**Finding the biaxial strain in the (100) plane that gives ZrGePb2O6 (Amm2) the volume per atom we want**

At what biaxial strain in the (100) plane does the volume per atom of ZrGePb2O6 (Amm2) reach 13.25 Å³, to within 0.03 Å³? In this example we answer that question with PET-MAD-S 1.6 calculations in UPET 0.3.1. Runs are possible at -3.6, -2.4, -1.2 and 0 %, and at no other settings in between or beyond these.

At −1.2 %, the first run comes out at 13.46 Å³.

So far the value is too high. Since stretching a crystal usually gives it more volume, the next setting to try is −2.4 %, which gives 13.26 Å³.

This is within the tolerance, so the search ends here.